To find which of 14 arsenic-doped crystals that contain silicon has a substitution energy of 1.296 eV within 0.080 eV, I calculated the candidates one by one with PBE in Quantum ESPRESSO 7.5.

Each candidate's change in volume per atom was already available from earlier calculations. I list them here.

| candidate | crystal structure | defect | change in volume (%) |
|---|---|---|---|
| Si4Ge3C | P-43m | As-doped, cell of 32 atoms | 0.041 |
| Si5C | P3m1 | As-doped, cell of 24 atoms | 0.142 |
| PdPtSi2 | P4mm | As-doped, cell of 32 atoms | 1.265 |
| Si5Sn | P3m1 | As-doped, cell of 24 atoms | 0.740 |
| SiC | R-3m | As-doped, cell of 28 atoms | 0.453 |
| PdPtSi | half-Heusler | As-doped, cell of 24 atoms | 1.393 |
| Mo3Si | Pm-3n | As-doped, cell of 32 atoms | 0.399 |
| RuSi | P2_13 | As-doped, cell of 32 atoms | 0.962 |
| W3MoSi8 | P2/m | As-doped, cell of 24 atoms | 1.100 |
| Ba3Al3SiGe2 | R32 | As-doped, cell of 36 atoms | -0.035 |
| Si6GeC | R3 | As-doped, cell of 32 atoms | 0.146 |
| TiSiC2 | P6_3mc | As-doped, cell of 32 atoms | 4.211 |
| CoIr2Si6 | P-3m1 | As-doped, cell of 36 atoms | 0.738 |
| W2MoSi6 | Immm | As-doped, cell of 27 atoms | 1.019 |

In earlier results for arsenic-doped crystals that contain silicon, the ones whose change in volume per atom is larger mostly have a substitution energy that is higher. This trend, which I apply only within arsenic-doped crystals that contain silicon, guided the choice. For the first candidate, As-doped CoIr2Si6, the calculation gives 0.777 eV. Because this is too low, I picked As-doped PdPtSi next, with a larger change in volume per atom (1.393 %). The calculation yields 1.601 eV. From a linear estimate based on the last two results, the target corresponds to a change in volume per atom near 1.151 %. The closest remaining candidate is As-doped W3MoSi8, with 1.100 %. Its result is 1.286 eV. This crystal is therefore the one I was looking for.